BaRu2As2 (I4/mmm): setting the mean nearest-neighbour distance by biaxial strain in the (001) plane

The task is to find the biaxial strain in the (001) plane at which the mean nearest-neighbour distance of BaRu2As2 (I4/mmm) reaches 2.6368 Å, within 0.0008 Å. We answer this with PBE calculations in VASP. The available settings are -2.25, -1.5, -0.75 and 0 %. Nothing in between can be computed.

At -0.75 %, our first calculation gives 2.6421 Å.
A value that is too high has to be corrected, and because stretching a crystal usually moves its atoms apart, the correction means going to -1.5 %. That run gives 2.6370 Å.
This value is close enough to the target, and we stop after two runs.